Share of Ge replaced by Si required for a target lattice parameter a in Cu2Ge (P4/nmm)

The question here is at which share of Ge replaced by Si the lattice parameter a of Cu2Ge (P4/nmm) reaches 3.6491 Å, within 0.0040 Å. Calculations with r2SCAN in GPAW are used to answer it. Only the settings 0, 25, 50, 75 and 100 % can be used for the calculations.

The first run, at 50 %, gives 3.6702 Å. This is too high, and one run alone does not show which way to go, so a second run is made at 25 %. It gives 3.6905 Å. Drawing a straight line through the last two results gives about 76 % for the target. The closest setting that can be run is 75 %. It gives 3.6489 Å. That is within the accepted range of the target, so the search finishes here.